Screening crystals with the antifluorite structure that contain tin by formation energy

8 crystals with the antifluorite structure that contain tin are candidates. Target formation energy: 0.56 eV/atom, within 0.03 eV/atom. Each is calculated in turn with PBE in VASP.

The mean nearest-neighbour distance of each candidate is known from earlier calculations.

| candidate | mean nearest-neighbour distance (Å) |
|---|---|
| Be2Sn | 2.5170 |
| Al2Sn | 2.9014 |
| Si2Sn | 2.8384 |
| In2Sn | 3.1461 |
| Ca2Sn | 3.2792 |
| Hg2Sn | 3.0722 |
| Ag2Sn | 2.8340 |
| Mg2Sn | 2.9484 |

Earlier results for crystals with the antifluorite structure that contain tin show that those with a larger mean nearest-neighbour distance mostly have a lower formation energy. This guides the choice.

Beginning with Hg2Sn, the result is 0.07 eV/atom. The value lies below the target, and a candidate with a smaller mean nearest-neighbour distance is taken: Ag2Sn (2.8340 Å), which gives 0.13 eV/atom. The result is too low, so Be2Sn follows, its mean nearest-neighbour distance smaller at 2.5170 Å. Result 0.55 eV/atom. This crystal lies within tolerance of the target, and the search is complete.